We search 14 single layers for one with an effective electron mass of 0.90 mₑ, within 0.04 mₑ. One candidate at a time is calculated with PBEsol in GPAW.

Earlier calculations give the minimum direct gap of each candidate, as listed below.

```
candidate    minimum direct gap (eV)
As4Se5S                          1.1
BiSb5Te7Se2                      0.8
As2Te2S                          0.8
RbNbCl6                          2.1
WMoSe3S                          1.5
SrBiS2F                          0.7
P2Se3                            2.0
InCl3                            4.0
InI3                             2.0
BiAs5Te7Se2                      0.6
AgSbBr4                          1.3
In4TeSeS2                        1.2
CdSnTe2                          1.3
BiAs3Te3Se3                      0.8
```

The choice is guided by earlier results for single layers. In these, the crystals with a larger minimum direct gap mostly also have a larger effective electron mass.

The first calculation is for BiSb5Te7Se2 and gives 0.11 mₑ. The value is short of the target, so a crystal with a larger minimum direct gap comes next. For RbNbCl6, with 2.1 eV, the result is 1.13 mₑ. The result is above the target. The next choice is a crystal with a smaller minimum direct gap: WMoSe3S, at 1.5 eV. It gives 0.49 mₑ. The result is below the target. The next choice is a crystal with a larger minimum direct gap: P2Se3, at 2.0 eV. It gives 0.88 mₑ. This crystal meets the target of 0.90 mₑ within the tolerance. The search ends here, after four runs.